**Which value of the shear strain between [001] and [110] brings Al2AsP (P-4m2) to the wanted band gap**

The question was what shear strain between [001] and [110] brings the band gap of Al2AsP (P-4m2) to 1.448 eV, give or take 0.010 eV. I searched for the answer with PBE in VASP. Of all the settings, only 0, +1.5, +3 and +4.5 % are open to me for runs.

At 0 %, the first result was 1.480 eV.
The value from my first run was too high, and that run had used the last setting available in that direction. That left one side only, so I tried +3 % and got 1.359 eV.
With 0 % and +3 % on either side of the target, the next run was at +1.5 %. It gave 1.443 eV.
That falls within the tolerance, so I did not need further runs. It took three runs in all.